## A crystal with the wanted mean nearest-neighbour distance among crystals that contain arsenic

This entry follows a search through 9 crystals that contain arsenic for a mean nearest-neighbour distance of 2.4792 Å, within 0.0100 Å. Each candidate is calculated in turn with MACE-MPA-0, using MACE. The candidates and their known values of mean atomic mass are listed below.

```json
[
  {"candidate": "GaIn2As2P", "structure": "I-4m2", "mean atomic mass (u)": 80.03},
  {"candidate": "Ga6As4PN", "structure": "Pm", "mean atomic mass (u)": 63.58},
  {"candidate": "In4As3N", "structure": "P-43m", "mean atomic mass (u)": 87.26},
  {"candidate": "In8As5P3", "structure": "Pm", "mean atomic mass (u)": 86.63},
  {"candidate": "In3SbAs2", "structure": "Imm2", "mean atomic mass (u)": 102.68},
  {"candidate": "TaWMoAsP2", "structure": "Cm", "mean atomic mass (u)": 99.60},
  {"candidate": "Al2AsP", "structure": "Pmc2_1", "mean atomic mass (u)": 39.96},
  {"candidate": "Sc2AsO", "structure": "R-3m", "mean atomic mass (u)": 45.21},
  {"candidate": "B4AsP3", "structure": "P-43m", "mean atomic mass (u)": 26.39}
]
```

Among crystals that contain arsenic, a higher mean atomic mass has mostly gone with a larger mean nearest-neighbour distance in earlier results, and the search uses that as a guide.

The search begins with Sc2AsO, at 2.4510 Å. That is too low, so next comes a crystal with a higher mean atomic mass: Ga6As4PN, at 63.58 u. It gives 2.2971 Å. The rule of thumb fails for Ga6As4PN, whose result is further from the target. So the mean atomic mass alone isn't enough, and the search continues. Since that is too low, we pick In4As3N, whose mean atomic mass is higher at 87.26 u. Its result is 2.4043 Å. Since that is too low, we pick TaWMoAsP2, whose mean atomic mass is higher at 99.60 u. Its result is 2.4777 Å. So this is the crystal we were looking for.